Finding the number of layers that gives ZnCl2 (R-3m) a chosen electron affinity

For ZnCl2 (R-3m), the electron affinity depends on the number of layers. The search seeks an electron affinity of 3.808 eV, within 0.010 eV. The calculations use VASP 6.6.1 with rev-vdW-DF2. The possible settings are 1, 2, 3 and 4 layers. Values between them were not calculated.

A first calculation at 2 layers yields 3.696 eV. This lies below the target. To find the direction, a run at 3 layers follows. It yields 3.770 eV. The target is still further on. The next run is made at 4 layers. It gives 3.809 eV. The value is within the tolerance of the target, so the search stopped.